# Finding a target ionisation energy among films that contain oxygen

Here we search 14 films that contain oxygen for an ionisation energy of 6.526 eV, allowing 0.200 eV. The calculations use PBEsol in GPAW 26.7.0 and treat one candidate at a time. Earlier calculations provide the mean nearest-neighbour distance of every candidate, which we collect here.

\begin{tabular}{lrrr}
\hline
candidate & crystal structure & film & mean nearest-neighbour distance (Å) \\
\hline
Mg3Zn2O5(001) & Immm & 22.5 Å & 2.084 \\
GeSnO4(010) & P2\_1/c & 7.4 Å & 1.883 \\
SnSiO4(110) & C222\_1 & 10.2 Å & 1.704 \\
ZrO2(010) & Pnma & 8.0 Å & 1.949 \\
CsCuO(100) & Cmcm & 5.9 Å & 2.161 \\
HfO2(010) & P2\_1/c & 7.8 Å & 2.014 \\
CaSO4(001) & Cmcm & 10.5 Å & 1.626 \\
Cu2O(111) & Pn-3m & 4.9 Å & 1.835 \\
Sr2PdO3(001) & Immm & 19.1 Å & 2.167 \\
ZnCdO2(11-20) & R3m & 10.1 Å & 1.974 \\
SnO2(001) & P4\_2/mnm & 6.4 Å & 1.983 \\
Al2O3(0001) & R-3c & 10.8 Å & 1.816 \\
Al4SiO8(001) & C2/m & 7.4 Å & 1.785 \\
ZrTiO4(001) & I4\_1/a & 5.2 Å & 1.881 \\
\hline
\end{tabular}

The choice is guided by what earlier results show for films that contain oxygen. Within this group, a larger mean nearest-neighbour distance mostly comes with a lower ionisation energy. Our starting candidate is CaSO4(001). Its ionisation energy turns out to be 7.163 eV. This is too high, so we turn to a crystal with a larger mean nearest-neighbour distance: SnSiO4(110), whose mean nearest-neighbour distance is 1.704 Å. It gives 8.369 eV. For SnSiO4(110), the value went the wrong way, contrary to the rule of thumb. The mean nearest-neighbour distance evidently does not decide everything, and the search goes on. Since the value is too high, the next candidate should have a larger mean nearest-neighbour distance. We take Cu2O(111), with 1.835 Å, which gives 5.240 eV. From a linear estimate based on the last two runs, the target should lie at a mean nearest-neighbour distance near 1.781 Å. The closest candidate left is Al4SiO8(001), with 1.785 Å. Its result is 6.614 eV. With this, the target of 6.526 eV is met, and the search among the crystals ends.